# Mean nearest-neighbour distance of FeNi4Ru3 (R-3m) versus pressure: search for a target value

We search for the pressure that brings the mean nearest-neighbour distance of FeNi4Ru3 (R-3m) to 2.5674 Å, within 0.0010 Å, using PBE calculations in VASP 6.6.1. Only the settings 0, 2.5, 5 and 7.5 GPa are accessible to the calculations.

At 0 GPa, the first run yields 2.5869 Å. The current value is too high, and pressure usually brings the atoms closer together. The search therefore moves to 2.5 GPa, which yields 2.5773 Å.

A linear estimate from the last two runs gives about 5.1 GPa. The closest setting available is 5 GPa, which yields 2.5676 Å. The result is within tolerance, which ends the search after three runs.